At which volume per atom does the pressure of V (Pm-3m) reach 13.2 GPa within 1.0 GPa? Determined by calculations with BLYP in the unnamed plane-wave code. The available settings are limited to 13.365, 13.973, 14.58, 15.188 and 16.403 Å³.

Starting at 16.403 Å³, the result is −7.7 GPa. The value so far is too low. Since a smaller volume means a higher pressure, the next setting is 15.188 Å³, which gives 0.0 GPa. By a straight line through the last two runs, the target lies at about 13.11 Å³. Run at 13.365 Å³, the nearest available: 20.9 GPa. A straight line through the last two runs reaches the target at about 14.04 Å³. The nearest available setting, 13.973 Å³, gives 12.7 GPa. The search is complete after four runs, as this result lies within tolerance.